**A screen of crystals that contain hafnium for a desired effective hole mass**

The question addressed here is which of 11 crystals that contain hafnium has an effective hole mass of 0.593 mₑ, within 0.009 mₑ. The effective hole mass is calculated with PBE in CP2K for one candidate at a time. The crystal structures used in these calculations had previously been relaxed with PBE+D3(BJ). The minimum direct gap of each candidate, known from earlier calculations, is listed in the following table.

| candidate | structure | minimum direct gap (eV) |
|---|---|---|
| ZrHf2SeS5 | Cm | 0.93 |
| Zr2Hf3S10 | C2/m | 0.97 |
| Hf3TiS8 | P2/m | 0.38 |
| ZrHfS4 | C2/m | 0.76 |
| Hf2SnS6 | P-3m1 | 1.71 |
| ZrHf3Se4S4 | Pm | 0.67 |
| Hf4SeS7 | Pm | 0.84 |
| ZrHfI8 | P2 | 1.90 |
| HfSnS4 | P3m1 | 1.76 |
| HfPt2S6 | C2/m | 1.09 |
| Hf2TiS6 | P-3m1 | 0.42 |

Earlier results for crystals that contain hafnium show that those with a larger minimum direct gap mostly have a larger effective hole mass, and this trend guides the choice of candidates. The search begins with Zr2Hf3S10, whose effective hole mass comes out as 0.672 mₑ. Because the value exceeds the target, ZrHfS4 is tried next, since its minimum direct gap of 0.76 eV is smaller. It returns 0.653 mₑ. Since this is too high, a crystal with a smaller minimum direct gap is taken next: ZrHf3Se4S4, with a minimum direct gap of 0.67 eV, which gives 0.729 mₑ. Contrary to what the rule of thumb suggests, the value for ZrHf3Se4S4 lies further from the target, and the minimum direct gap clearly does not account for everything. The search proceeds nonetheless. With the value too high, the next choice is Hf3TiS8, which has a smaller minimum direct gap of 0.38 eV and gives 0.593 mₑ. This is accordingly the crystal that the search set out to find.